# Finding the biaxial strain in the (0001) plane that gives Al2SbP (P3m1) the density we want

Suppose we want the density of Al2SbP (P3m1) to be 3.78 g/cm³, give or take 0.01 g/cm³. What biaxial strain in the (0001) plane is needed? Calculations with PBE+D3(BJ), using GPAW, will tell us. Only the following settings are available for the runs: -4.5, -3, -1.5 and 0 %.

Starting at −1.5 %, we obtain 3.61 g/cm³.

At the moment the value is too low. It helps to recall that stretching a crystal usually lowers its density. Following this, we choose −4.5 %, and the result is 3.78 g/cm³.

We have found it: −4.5 % gives 3.78 g/cm³, close enough to 3.78 g/cm³.